**The c-axis product of resistivity and mean free path of crystals of two elements compared with a target value**

A crystal with a c-axis product of resistivity and mean free path of 7.1 ×10⁻¹⁶ Ω m², to within 1.0 ×10⁻¹⁶ Ω m², is to be found among 10 crystals of two elements. Each candidate is calculated in turn with PBE+rVV10L in VASP. Values of the volume per atom from earlier calculations are given below for all candidates.

```
candidate  structure  volume per atom (Å³)
MoB2          P6/mmm                   8.8
AlCu          P4/mmm                  13.5
TaB2          P6/mmm                   9.2
TaAl3         I4/mmm                  15.9
AlNi       CsCl type                  12.0
NbP          WC type                  15.9
NbB2          P6/mmm                   9.2
TiAl          P4/mmm                  16.1
NbC          WC type                  11.6
NbN          WC type                  10.9
```

A trend known from earlier results for crystals of two elements was used: a larger volume per atom mostly goes with a larger c-axis product of resistivity and mean free path. The first candidate is NbP, and its c-axis product of resistivity and mean free path comes out as 32.8 ×10⁻¹⁶ Ω m². A crystal with a smaller volume per atom is required, as the last value is too high. AlCu, whose volume per atom is 13.5 Å³, yields 6.4 ×10⁻¹⁶ Ω m². The target of 7.1 ×10⁻¹⁶ Ω m² is matched within the tolerance by this crystal, and the search was closed after two runs.